**Solution: choosing among crystals of space group I4/m by band gap**

Out of 8 crystals of space group I4/m, we want the one with a band gap of 1.2 eV, within 0.1 eV. Calculations use RPBE in GPAW 26.7.0 and treat one candidate at a time. Keep in mind that the geometries come from a PBE relaxation carried out beforehand. Below is the mean atomic mass of each candidate, known before the search starts.

```
candidate  mean atomic mass (u)
Li6NCl3                   16.20
Li6I3N                    43.63
ZnCu4                     63.91
Li6Br3N                   29.54
HfCd2PbO6                 70.65
Li4WO4                    30.62
Li4SnO4                   23.39
HfCd2SnO6                 61.80
```

In earlier work on crystals of space group I4/m, crystals with a higher mean atomic mass mostly had a smaller band gap. We rely on this trend, within crystals of space group I4/m, to pick the next candidate. For Li6NCl3, the first crystal we calculate, the band gap is 2.6 eV. That is too high, so the next candidate has a higher mean atomic mass: Li6I3N, with 43.63 u. It gives 2.6 eV. The value exceeds the target, so ZnCu4, with a higher mean atomic mass of 63.91 u, comes next and gives 0.0 eV. As the value falls short of the target, the next candidate is chosen with a lower mean atomic mass. This is HfCd2SnO6 (61.80 u), which yields 1.2 eV. We have found the crystal we were looking for, after four runs.